**Adjusting the volume per atom of InSe (R3m) by biaxial strain in the (0001) plane**

We want to find the biaxial strain in the (0001) plane at which the volume per atom of InSe (R3m) comes to 28.43 Å³, to within 0.06 Å³, and use r2SCAN+D3(BJ) calculations in VASP for this purpose. Runs exist for -3, -2, -1 and 0 % and for no other settings, so the question has to be answered on this grid.

At 0 %, the starting point, the result is 29.56 Å³.

As stretching a crystal usually gives it more volume, and the present value is too high, the search moves towards -2 %. With this setting we obtain 28.81 Å³.

A linear estimate based on the last two runs places the target at roughly -3.0 %. At -3 %, the closest setting we can use, the result is 28.41 Å³.

The value of 28.41 Å³ at -3 % lies within the tolerance, so the search is complete after three runs.